FeB (Pnma): setting the maximum atomic spin moment by strain along [100] under uniaxial stress

We look for the strain along [100] under uniaxial stress that gives FeB (Pnma) a maximum atomic spin moment of 1.096 μB, to within 0.005 μB. Each run is a PBE calculation in GPAW 26.7.0. Before these calculations, the crystal structures had been relaxed with another method, PBEsol. For this search, the available settings are -4.5, -3, -1.5 and 0 %. Values in between cannot be calculated.

First try: -3 %. This gives 1.138 μB. The result is too high. One run says nothing about direction. So -4.5 % is tried. The result is 1.095 μB. Close enough. The target of 1.096 μB is reached, and the search ends after two runs. Interpolating between the runs, the value would be exactly 1.096 μB near -4.47 %.